### A search through crystals that contain chlorine for a wanted value of minimum direct gap

Problem: among 11 crystals that contain chlorine, find one with a minimum direct gap within 0.100 eV of 3.712 eV. Method: LDA, in FLEUR MaX-R8.1, calculating one candidate after another. Before these calculations, the structures were relaxed with a different method, r2SCAN+D3(BJ). The following table gives the known mean atomic mass of each candidate.

| candidate | structure | mean atomic mass (u) |
|---|---|---|
| LiCl | I4/mmm | 21 |
| CdCl2 | R-3m | 61 |
| AuCl3 | P2_1/c | 76 |
| ScCl3 | R-3 | 38 |
| CaMg2Cl6 | C2/m | 33 |
| HgCl | I4/mmm | 118 |
| Hg3Bi2S2Cl8 | C2/m | 91 |
| Cs2CdCl2F2 | P4/mmm | 70 |
| BiSCl | Pnma | 92 |
| Na2CaH2Cl2 | P4/mmm | 23 |
| Rb2CaH2Cl2 | P4/mmm | 41 |

We can be guided by a trend seen before in crystals that contain chlorine: those with a higher mean atomic mass mostly have a smaller minimum direct gap. A calculation for Rb2CaH2Cl2 comes first and yields 3.379 eV. The result is below the target. The next candidate should have a lower mean atomic mass, so we take CaMg2Cl6 (33 u) and obtain 4.757 eV. A straight line through the last two results puts the target at a mean atomic mass of about 39 u. Of the remaining crystals, ScCl3 comes nearest (38 u), and it gives 3.669 eV. This crystal meets the requirement, and we stop here after three runs.